## Finding the biaxial strain in the (010) plane that gives TiTaNbRu3 (Amm2) a target mean nearest-neighbour distance

The goal is a mean nearest-neighbour distance of 2.5865 Å, within 0.0060 Å, for TiTaNbRu3 (Amm2), and the setting we vary is the biaxial strain in the (010) plane. All runs use PET-OMAD-S in UPET 0.3.1. Because runs can only be done at -3.6, -2.4, -1.2 and 0 %, the question has to be settled at one of these settings.

At −1.2 %, the first calculation yields 2.6376 Å.
Our current value is too high. Physics points the way here: stretching a crystal usually moves its atoms apart. Following that, we moved to −2.4 % and obtained 2.6057 Å.
Fitting a straight line through the two most recent results gives about −3.1 %, and the nearest setting, −3.6 %, yields 2.5736 Å.
The search ends without a setting that meets the tolerance. The target of 2.5865 Å lies between the results for the neighbouring settings −3.6 % and −2.4 %, but neither comes close enough. The nearer of the two is −3.6 %, with 2.5736 Å, and a straight line between the two results reaches the target at about −3.1 %.